The aim is to find the share of S replaced by Se at which ZrTaW2S8 (Pmm2) has a volume per atom of 20.653 Å³ (tolerance 0.100 Å³). Calculations were run with PBE+D3(BJ) in VASP. The available settings are limited to 0, 12.5, 62.5, 75 and 100 %.

Starting at 62.5 %, the value obtained is 20.282 Å³. This is too low, and a single run does not show which direction to take, so a second run is made at 12.5 %. It gives 19.006 Å³. Drawing a straight line through the last two results puts the target near 77 %. At 75 %, the nearest setting available, the value is 20.590 Å³. The value is accepted, being within the tolerance, and the search ends.